### Which pressure gives SiGe (P3m1) the wanted change in volume per atom

Question: at which pressure does the change in volume per atom of SiGe (P3m1) reach -4.91 %, within 0.20 %? Answered by calculations with PBEsol in the unnamed code. Only the following settings are open for runs: 1.5, 3, 4.5 and 6 GPa.

At 1.5 GPa the first run gives -1.75 %.

The starting setting was the end of the available range, and its value was too high. The search can move in one direction only. Next: 4.5 GPa, giving -4.84 %. The target was -4.91 %, and this result is within tolerance. Done.